Out of 9 crystals of three elements, I want one whose effective hole mass comes to 1.35 mₑ within 0.05 mₑ. The calculations use r2SCAN in GPAW 26.7.0, and I do them for one candidate at a time. I did not relax the structures in this step. They had been relaxed with PBE beforehand.

For each candidate, the band gap is known from earlier calculations:

```
candidate         structure  band gap (eV)
LuTaO4                P-4m2          2.483
CsLuS2                 R-3m          2.494
CsSnBr3    cubic perovskite          0.784
Al3As2P                P3m1          1.765
LuGaO3                  R32          3.321
AlGa5N6                  Cm          2.615
Al8Sb3As5                Cm          1.127
Si3GeO8                Cmmm          4.337
Al5InN6                  R3          3.371
```

My choice follows a trend from earlier results for crystals of three elements: a larger band gap mostly means a larger effective hole mass. The first calculation, for AlGa5N6, gives an effective hole mass of 0.48 mₑ. Below the target, so next comes Si3GeO8, whose band gap is larger at 4.337 eV. It gives 1.32 mₑ. That matches the target of 1.35 mₑ, and the search ends after two runs.